Searching among films with (010) faces for a chosen band gap

We look for a crystal with a band gap of 1.21 eV, within 0.04 eV, among 8 films with (010) faces, calculating one candidate after another with PBEsol in GPAW. The table that follows sets out the mean nearest-neighbour distance for each candidate, taken from earlier calculations.

```
candidate       crystal structure    film  mean nearest-neighbour distance (Å)
TiNbSi2(010)                 Cmmm   9.0 Å                                2.573
In3Sb2P(010)                 Imm2   6.7 Å                                2.656
Ca3Au(010)                   Pnma   4.9 Å                                2.957
BaS2(010)                    C2/c   7.0 Å                                2.420
In6AsP5(010)                   Cm  12.5 Å                                2.532
Y2Al2SiGe(010)               Amm2   6.0 Å                                2.719
AgBi2S3Br(010)             P2_1/m  10.0 Å                                2.575
CdHg2Te3(010)                Imm2  13.8 Å                                2.776
```

For films with (010) faces, past results indicate that the mean nearest-neighbour distance and the band gap tend to move in opposite directions. A larger mean nearest-neighbour distance therefore points to a smaller band gap, which informs the next choice.

The first candidate is Y2Al2SiGe(010), with a band gap of 0.00 eV.

The result falls short, pointing to a crystal with a smaller mean nearest-neighbour distance. We take BaS2(010), at 2.420 Å, and obtain 1.18 eV.

That settles it: this is the crystal that meets the target of 1.21 eV.